We look for a crystal among 13 crystals of the WC type whose maximum zone-centre phonon frequency without LO shift is 217.3 cm⁻¹, to within 10.0 cm⁻¹. Each candidate is calculated in turn with PET-MAD-S 1.6, using UPET 0.3.1.

Earlier calculations provide the volume per atom for every candidate, as summarised below.

| candidate | volume per atom (Å³) |
|---|---|
| AuRu | 15.40 |
| YZr | 27.36 |
| TiCu | 14.03 |
| NbC | 11.66 |
| LuMg | 26.10 |
| WN | 10.13 |
| CuRu | 12.80 |
| NbAs | 17.49 |
| MoC | 10.39 |
| ZrGa | 19.68 |
| MgZr | 22.46 |
| ZrAl | 19.21 |
| AgSb | 22.87 |

In earlier results for crystals of the WC type, crystals with a larger volume per atom were mostly found to have a lower maximum zone-centre phonon frequency without LO shift. This is taken into account when selecting the next candidate. We start with ZrAl, which gives 329.2 cm⁻¹. The result lies above the target. We therefore move to a larger volume per atom and calculate LuMg (26.10 Å³), which yields 214.9 cm⁻¹. The result for LuMg, 214.9 cm⁻¹, meets the target, so the search ends here.